Which of 9 crystals that contain germanium has an effective electron mass of 0.29 mₑ, within 0.03 mₑ? The search answers this by calculating one candidate at a time with optB88-vdW in CP2K. Earlier calculations give the band gap for every candidate. They are listed below.

\begin{tabular}{lrr}
\hline
candidate & structure & band gap (eV) \\
\hline
TiPdGe & half-Heusler & 0.684 \\
GeS & Pnma & 1.341 \\
Ge3I4Br2 & P-3m1 & 1.018 \\
GeSnTeSe & R3m & 0.561 \\
GeBiSbTe4 & R3m & 0.317 \\
Ge3PbSe2S2 & Imm2 & 0.759 \\
GeO2 & C2/c & 3.272 \\
GeSn3O8 & P2/m & 0.416 \\
Ge2Sn2TeSe2S & Pm & 0.570 \\
\hline
\end{tabular}

Among crystals that contain germanium, a larger band gap mostly goes with a larger effective electron mass. The search uses this to pick candidates. The first run is for GeSn3O8. It gives 0.14 mₑ. The target is higher than this. A larger band gap is needed. Ge3PbSe2S2, with 0.759 eV, yields 0.84 mₑ. By a straight line through the last two points, the target lies near a band gap of 0.489 eV. Of the candidates left, GeSnTeSe is closest, with 0.561 eV. It yields 0.22 mₑ. A linear estimate from the last two results gives a band gap of about 0.583 eV. The closest remaining candidate is Ge2Sn2TeSe2S, with 0.570 eV. Its result is 0.30 mₑ. This is within the tolerance. This crystal is the one sought.